Finding the biaxial strain in the (0001) plane that gives Co2Pd (CdI2 type) a chosen density

At which biaxial strain in the (0001) plane does the density of Co2Pd (CdI2 type) come to 10.209 g/cm³, within 0.020 g/cm³? The following runs with MEAM in LAMMPS 22 Jul 2025 settle this. The available settings are -3, -2, -1 and 0 %. Calculations at any other setting cannot be requested.

The first run, at 0 %, gives 9.967 g/cm³.

So far the result is too low, and stretching a crystal usually lowers its density. The search therefore moves to −1 %, on the side that corrects this, and obtains 10.085 g/cm³.

From a straight line through the last two points, the target should lie near −2.1 %. The nearest setting we can use is −2 %, and it gives 10.207 g/cm³.

That is close enough to 10.209 g/cm³ to fall within the tolerance, and the search stops after three runs.